We now ask which of 12 films with (010) faces has a work function of 3.276 eV, within 0.090 eV, calculating the work function for one candidate at a time with revPBE in SIESTA. The following table summarises the mean nearest-neighbour distance for all candidates, as obtained in earlier calculations.

```json
[
  {"candidate": "Ti3Sn3Se2O10(010)", "crystal structure": "–", "film": "10 Å, Se at the surface", "mean nearest-neighbour distance (Å)": 2.0723},
  {"candidate": "TaNb2W2Mo(010)", "crystal structure": "–", "film": "9 Å, Ta at the surface", "mean nearest-neighbour distance (Å)": 2.7413},
  {"candidate": "TiVSi4(010)", "crystal structure": "Amm2", "film": "5.2 Å", "mean nearest-neighbour distance (Å)": 2.4936},
  {"candidate": "TiSi(010)", "crystal structure": "Cmmm", "film": "4.1 Å", "mean nearest-neighbour distance (Å)": 2.6449},
  {"candidate": "Y2AlSi2Sn(010)", "crystal structure": "C2/m", "film": "8.3 Å", "mean nearest-neighbour distance (Å)": 2.7584},
  {"candidate": "TcO2(010)", "crystal structure": "P2_1/c", "film": "7.1 Å", "mean nearest-neighbour distance (Å)": 1.9370},
  {"candidate": "Ti3Sn3S2O10(010)", "crystal structure": "–", "film": "10 Å, S at the surface", "mean nearest-neighbour distance (Å)": 2.0556},
  {"candidate": "Nb2W2MoSi(010)", "crystal structure": "–", "film": "9 Å, Si at the surface", "mean nearest-neighbour distance (Å)": 2.6962},
  {"candidate": "NbWMo(010)", "crystal structure": "–", "film": "9 Å, Mo at the surface", "mean nearest-neighbour distance (Å)": 2.7379},
  {"candidate": "Cu2AgSn(010)", "crystal structure": "P2_1/m", "film": "6.7 Å", "mean nearest-neighbour distance (Å)": 2.7229},
  {"candidate": "TiMo(010)", "crystal structure": "Cmmm", "film": "9.2 Å", "mean nearest-neighbour distance (Å)": 2.7010},
  {"candidate": "Nb2CoW2Mo(010)", "crystal structure": "–", "film": "9 Å, Co at the surface", "mean nearest-neighbour distance (Å)": 2.6675}
]
```

Since earlier results for films with (010) faces mostly pair a larger mean nearest-neighbour distance with a smaller work function, we can use the mean nearest-neighbour distance to steer the search among these candidates.

Beginning with NbWMo(010), we find a work function of 4.121 eV. As the last result is too high, we pick Y2AlSi2Sn(010), whose mean nearest-neighbour distance of 2.7584 Å is larger, and find 3.331 eV. Since this is within the tolerance of the target, this crystal is the one we were looking for.